## Searching crystals that contain silicon for a given minimum direct gap

The aim is to find, among 13 crystals that contain silicon, a crystal whose minimum direct gap is 2.72 eV to within 0.10 eV. Candidates were calculated one after another using r2SCAN in VASP 6.6.1.

Earlier calculations provide the mean nearest-neighbour distance for every candidate, as given in the following table.

```json
[
  {"candidate": "Mg3CdSi2Ge2N8 (P1)", "mean nearest-neighbour distance (Å)": 1.8607},
  {"candidate": "SiO2 (P4_2/mnm)", "mean nearest-neighbour distance (Å)": 1.7617},
  {"candidate": "AlSiP (R3m)", "mean nearest-neighbour distance (Å)": 2.3352},
  {"candidate": "Si5Ge7 (C2)", "mean nearest-neighbour distance (Å)": 2.4114},
  {"candidate": "Si9Ge (R3m)", "mean nearest-neighbour distance (Å)": 2.3575},
  {"candidate": "ZrHfSi2O8 (P422)", "mean nearest-neighbour distance (Å)": 1.7508},
  {"candidate": "Si5Sn (P2_1/m)", "mean nearest-neighbour distance (Å)": 2.3839},
  {"candidate": "Ca2SiSnP4 (I-4)", "mean nearest-neighbour distance (Å)": 2.4304},
  {"candidate": "SiGeSnO6 (Cc)", "mean nearest-neighbour distance (Å)": 1.7165},
  {"candidate": "CdAg2SiTe4 (I-42m)", "mean nearest-neighbour distance (Å)": 2.6421},
  {"candidate": "Si3Ge2Sn (Imm2)", "mean nearest-neighbour distance (Å)": 2.4345},
  {"candidate": "GeSiC2 (P6_3mc)", "mean nearest-neighbour distance (Å)": 1.9053},
  {"candidate": "SiSn (P-3m1)", "mean nearest-neighbour distance (Å)": 2.5360}
]
```

In earlier results for crystals that contain silicon, crystals with a larger mean nearest-neighbour distance have mostly shown a smaller minimum direct gap. This observation is used to choose among the candidates.

The value obtained for SiSn, the starting candidate, is 0.48 eV. The next candidate is GeSiC2, selected for its smaller mean nearest-neighbour distance of 1.9053 Å, since the previous value was too low. Its result is 4.06 eV. The next candidate is Si9Ge, selected for its larger mean nearest-neighbour distance of 2.3575 Å, since the previous value was too high. Its result is 1.75 eV. The value lies below the target. AlSiP, whose mean nearest-neighbour distance is smaller at 2.3352 Å, is therefore calculated next and gives 2.26 eV. The search ends here without a match. Going by the results so far and the rule that guided the search, the wanted crystal should have a mean nearest-neighbour distance between 1.9053 Å and 2.3352 Å, but none of the untried candidates falls in that range. The closest result was that of AlSiP, at 2.26 eV.